Goal: find the pressure at which the lattice parameter c of TiTa2NbRu4 (Cmmm) reaches 4.2879 Å, within 0.0040 Å. Calculated with PET-OMAD-S in UPET. The available settings are 0, 4, 8 and 16 GPa. Nothing in between can be run.

Run 1, at 0 GPa, gives 4.3140 Å.
So far the value is too high. We know that pressure usually shortens the lattice parameters. That points to 8 GPa, which gives 4.2680 Å.
By a straight line through the last two points, the target lies at about 4.5 GPa. The run at 4 GPa, the closest setting available, gives 4.2902 Å.
Target met. 4 GPa gives 4.2902 Å. Total: three runs.